The question is at which biaxial strain in the (0001) plane the volume per atom of Nb3Br8 (R-3m) reaches 25.6 Å³, to within 0.1 Å³. We answer it by calculation with PBE+D3(BJ) in GPAW. We should keep in mind that runs can only be made at the following settings: -1, 0, +1 and +2 %.

A first run at 0 % yields 25.2 Å³.
The value so far is too low. Since stretching a crystal usually gives it more volume, the next setting should lie on the side this indicates, and so we take +2 %, which gives 25.9 Å³.
A straight line through the last two runs reaches the target at about +1.1 %. The nearest available setting is +1 %, and it gives 25.6 Å³.
That meets the tolerance, and we can stop after three runs.